Which of 13 crystals of space group I-4m2 has a mean nearest-neighbour distance of 1.72 Å, within 0.04 Å? Candidates are calculated one at a time, using SevenNet-l3i5 in SevenNet. Each candidate's mean atomic mass is listed below. No calculation is needed for it.

| candidate | mean atomic mass (u) |
|---|---|
| Si2GeSnO8 | 31.29 |
| MnCuSb | 80.08 |
| Li2LuInO4 | 45.96 |
| CeFeCoGe2 | 80.03 |
| SrNiCuAs2 | 71.94 |
| Cd5Te4Se | 115.14 |
| BaAgRhAs2 | 99.59 |
| GaCu2IN2 | 58.62 |
| ZrHfSi2O8 | 37.82 |
| GeSb2Te4 | 118.08 |
| LuNbSiGeO8 | 41.38 |
| GaGeSbS4 | 56.05 |
| TiMoN | 52.61 |

For crystals of space group I-4m2, mean atomic mass and mean nearest-neighbour distance tend to rise together. Earlier results show a higher mean atomic mass mostly paired with a larger mean nearest-neighbour distance. This steers the choice.

1. First up: LuNbSiGeO8, with a calculated mean nearest-neighbour distance of 1.77 Å.
2. The result exceeds the target. So the search moves to a lower mean atomic mass, picking ZrHfSi2O8 (37.82 u). The result is 1.72 Å.

This crystal fits the requirement. No further candidates are needed.